We search 13 crystals that contain nitrogen for one with a minimum direct gap of 5.0 eV, within 0.1 eV, computing candidates one by one with PBE+D4 in CP2K 2026.2. Known values of the volume per atom, taken from earlier calculations, are given for all candidates in the table.

| candidate | structure | volume per atom (Å³) |
|---|---|---|
| LiNO3 | R-3c | 9.863 |
| Ga4PN3 | Imm2 | 13.633 |
| MgSiN2 | R-3m | 8.472 |
| Al2PN | Pmc2_1 | 14.624 |
| P3N5 | Imm2 | 9.232 |
| Al2GaInN4 | Cm | 11.949 |
| AlBN2 | Amm2 | 11.124 |
| GaAlN2 | P-4m2 | 10.945 |
| AlN | wurtzite | 10.346 |
| NaNO2 | Imm2 | 13.567 |
| B3PN2 | Amm2 | 10.925 |
| ZnSiN2 | R3m | 10.556 |
| AlB3N4 | Pmm2 | 9.796 |

For crystals that contain nitrogen, earlier results mostly pair a larger volume per atom with a smaller minimum direct gap. Candidates are picked with this in mind. The first candidate is B3PN2, with a minimum direct gap of 0.7 eV. With the result too low, we turn to P3N5, which has a smaller volume per atom (9.232 Å³). Result: 3.1 eV. Since the result falls short, the next pick has a smaller volume per atom: MgSiN2 at 8.472 Å³, yielding 5.0 eV. With this result, the crystal that was looked for is found after three runs.